The aim here is to find the biaxial strain in the (001) plane at which the volume per atom of LaScTa2O8 (Cm) reaches 13.575 Å³, within 0.030 Å³. This is done with calculations using PBEsol in the unnamed plane-wave code. No settings other than -1.5, -0.75, 0, +0.75 and +1.5 % can be used in the calculations.

At 0 %, the first calculation gives 13.277 Å³. Because stretching a crystal usually gives it more volume, and the value at this point is too low, it makes sense to move to +0.75 %. This run gave 13.419 Å³. The last two results suggest, using a straight line, that the target lies at about +1.57 %. The run at +1.5 %, the nearest available setting, gives 13.571 Å³. This is within the tolerance of the target, so the search ends here.